### Biaxial strain in the (001) plane as a means of setting the Drude plasma energy of YIn3 (Cu3Au type)

For YIn3 (Cu3Au type), we seek the biaxial strain in the (001) plane that yields a Drude plasma energy of 6.439 eV to within 0.007 eV, by means of r2SCAN calculations in the unnamed code. Runs are available exclusively at -4.5, -3, -1.5 and 0 %, and no intermediate settings were examined.

The first calculation, at -1.5 %, gives 6.537 eV. With the result too high and only one point available, the trend cannot be inferred, so we also calculate at 0 %, obtaining 6.541 eV. The direction of the last step was incorrect. Reversing to -4.5 % gives 6.396 eV. From a linear estimate through the last two points, the target should lie at roughly -3.2 %. At -3 %, the closest available setting, we obtain 6.444 eV. The result agrees with 6.439 eV to within the tolerance, so the search ends here, after four runs in total.